At which share of C replaced by Si does the transverse speed of sound of C (diamond) reach 9.8 km/s, within 0.3 km/s? Calculations with PBEsol in VASP can answer this. Runs were possible at a fixed set of settings only. These were 0, 12.5, 50, 87.5 and 100 %.

A first calculation at 100 % gives 5.2 km/s. With 87.5 %, the value is 5.3 km/s. This setting comes next because the first run, at one end of the range, gave a value that was too low. Only one side was left to try. The value moved toward the target but stopped short. The next run, at 50 %, gives 7.6 km/s. Draw a straight line through the last two points. It reaches the target near 14 %. At 12.5 %, the nearest option, the result is 10.0 km/s. The value is within the tolerance. No further runs are needed.